Crystals that contain yttrium with a given density

The search seeks, among 12 crystals that contain yttrium, one with a density of 3.5 g/cm³ to within 0.2 g/cm³, calculating each candidate in turn with PBEsol in VASP.

For each candidate the mean atomic mass is known beforehand:

| candidate | structure | mean atomic mass (u) |
|---|---|---|
| YBeCl5 | P4/mmm | 39.3 |
| YPd2P2 | I4/mmm | 72.7 |
| La2Y4O9 | C2/m | 51.8 |
| YCu | rock salt | 76.2 |
| YCu | CsCl type | 76.2 |
| YNiC2 | Amm2 | 42.9 |
| RbK2YF6 | I4mm | 36.7 |
| YTl | CsCl type | 146.6 |
| YTe | rock salt | 108.3 |
| Y3Te2Se | P-3m1 | 100.1 |
| K2YAgCl6 | Fm-3m | 48.8 |
| YNi2B2C | I4/mmm | 40.0 |

Among crystals that contain yttrium, a higher mean atomic mass has mostly gone with a higher density in earlier results. The choice of candidates follows this rule.

1. Starting with YNiC2, the result is 6.0 g/cm³.
2. The value is too high. RbK2YF6 is calculated next, because its mean atomic mass of 36.7 u is lower. The result is 2.8 g/cm³.
3. To raise the result, YNi2B2C, with a higher mean atomic mass of 40.0 u, is calculated next: 6.3 g/cm³.
4. Too high, so the search turns to a lower mean atomic mass, choosing YBeCl5 (39.3 u), which gives 3.5 g/cm³.

The search ends here, as this crystal fulfils the requirement.